### How the biaxial strain in the (100) plane controls the density of RbCuAgBr4 (P4_2/mmc)

Here the task is to find which biaxial strain in the (100) plane gives RbCuAgBr4 (P4_2/mmc) a density of 4.04 g/cm³, within 0.01 g/cm³, and PBEsol calculations in the unnamed plane-wave code do the work. Keep in mind, though, that runs are possible at -2, -1, 0, +1 and +2 % and nowhere in between.

First we try 0 %. That gives 3.99 g/cm³. What we have so far is too low. Physics helps here: stretching a crystal usually lowers its density. Following that, the next setting is -2 %, and it gives 4.09 g/cm³.

Drawing a straight line through the last two points puts the target near -1.0 %, so we go to -1 %, the closest available setting, and get 4.04 g/cm³. That is close enough, and with three runs made the search is finished.